Objective: a minimum direct gap of 3.475 eV ± 0.100 eV among 11 crystals that contain boron. Method: PBE in VASP 6.6.1, one candidate per run.

For each candidate, the formation energy from earlier calculations is as follows.

| candidate | structure | formation energy (eV/atom) |
|---|---|---|
| BaB2C6 | Amm2 | −0.24 |
| Ga2B3P2N3 | Cm | −0.30 |
| B4P3N | R3m | −0.27 |
| Al3BSbAs2P | Amm2 | −0.23 |
| AlInB2N4 | Pm | −0.56 |
| B3SbP2 | Imm2 | −0.08 |
| SiPbB2O6 | R-3 | −2.24 |
| CsNa2BO3 | Pmmn | −1.95 |
| Ag3BO3 | R-3c | −0.92 |
| Al5B2As5P2 | R3m | −0.23 |
| ScBBi2O6 | R3 | −2.03 |

Among crystals that contain boron, a higher formation energy has mostly gone with a smaller minimum direct gap in earlier results, and the search uses this to choose the next candidate.

Run 1: Ga2B3P2N3, 1.855 eV. Too low. Moving to a lower formation energy, Ag3BO3 (−0.92 eV/atom) is calculated and yields 0.954 eV. Ag3BO3 deviates from the expected trend: its value moved away from the target. Formation energy alone does not determine the outcome. Continuing. Since the result is below target, SiPbB2O6 is chosen for its lower formation energy of −2.24 eV/atom. It gives 4.658 eV. A straight line through the last two results puts the target at a formation energy of about −1.82 eV/atom. Of the remaining candidates, CsNa2BO3 (−1.95 eV/atom) is nearest. It gives 3.350 eV. Linear estimate from the last two points: formation energy about −1.98 eV/atom. The closest remaining candidate is ScBBi2O6, at −2.03 eV/atom, which yields 3.489 eV. ScBBi2O6 gives 3.489 eV, which is within tolerance. The search is complete after five runs.